Worked exercise: using PBEsol in the unnamed code, determine the uniaxial strain along z for which the volume per atom of BaAg2GeS4 (I-42m) equals 22.58 Å³ to within 0.03 Å³. It should be borne in mind that the computations are limited to -3, -2.25, -1.5, -0.75 and 0 %.

The first run, at 0 %, gives 22.76 Å³.

As the current value is too high and stretching a crystal usually gives it more volume, the search moves to −1.5 %. This gives 22.42 Å³.

The straight line through the last pair of points crosses the target at about −0.79 %, so the next run is at −0.75 %, the nearest setting. It yields 22.59 Å³.

That result is close enough to the target of 22.58 Å³, and the search ends after three runs.